**Crystals of space group P3m1 with a desired effective hole mass**

Using VASP with PBEsol, we screen 14 crystals of space group P3m1 one by one for an effective hole mass of 0.591 mₑ within 0.050 mₑ.

Earlier calculations give the band gap of each candidate:

\begin{tabular}{lr}
\hline
candidate & band gap (eV) \\
\hline
BeCd3TeSe3 & 0.786 \\
Y4AlGaAs6 & 0.523 \\
Cs2Rb2CuIrC4 & 0.829 \\
ZnSiN2 & 0.718 \\
Al2Ga6AsP7 & 1.167 \\
Mg2Cd2TeS3 & 0.333 \\
HgPb2S3 & 0.351 \\
YGa4BN6 & 1.576 \\
CaMg2AsP & 1.208 \\
CsTiTlBr6 & 1.490 \\
Ba2Sr3Ta2Nb2O15 & 3.055 \\
Mg4Te3Se & 1.933 \\
ScIn3N4 & 0.564 \\
Sc4AlBN6 & 1.609 \\
\hline
\end{tabular}

For crystals of space group P3m1, earlier results link a larger band gap mostly to a larger effective hole mass. This guides the selection.

First, ScIn3N4 is calculated: 0.308 mₑ.

The result falls short of the target. Next is Cs2Rb2CuIrC4, with a larger band gap of 0.829 eV, which yields 0.641 mₑ.

The search stops here: this is the crystal sought.